**Picking a crystal by its band gap among crystals of four elements**

Here's the question. We have 15 crystals of four elements. Which one has a band gap of 2.134 eV, within 0.100 eV? We calculate the band gap with r2SCAN in VASP, one candidate at a time. Structures first, then these numbers. The structures were relaxed with PBEsol. What we know going in is the mean atomic mass of every candidate:

```
candidate          mean atomic mass (u)
Cr2Mo2CN3 (P-3m1)                  43.7
Ba2ZnWO6 (Fm-3m)                   62.0
Zr4HfTiN6 (Pm)                     56.3
CdGeAsP (P1)                       72.7
Y2HfGeO7 (Cm)                      49.2
AlGaB2Sb4 (Pmm2)                   75.7
TaCoRhRu (Pmmm)                   111.0
KScTi2O6 (Pmm2)                    27.6
Sr2HfPbO6 (Pmm2)                   65.7
LaGdRu4Si4 (Cmmm)                  81.3
HfTiSn2O6 (Fm-3m)                  56.0
CaCd2C3N6 (C2/m)                   32.1
Sr2HfMnO6 (I4/m)                   50.5
Al3Ga2BN6 (Cm)                     26.3
NaLaPb2O6 (Amm2)                   67.2
```

Earlier results on crystals of four elements tell us something. Mean atomic masses and band gaps mostly move in opposite directions there. A higher mean atomic mass points to a smaller band gap. That guides the search. Let's begin with TaCoRhRu. We get 0.000 eV. The value is too low, so we move to a lower mean atomic mass. We take LaGdRu4Si4 (81.3 u) and get 0.000 eV. Below target. Next is HfTiSn2O6, whose mean atomic mass is lower, at 56.0 u. We get 2.155 eV. That matches 2.134 eV. This is the one. It took three runs.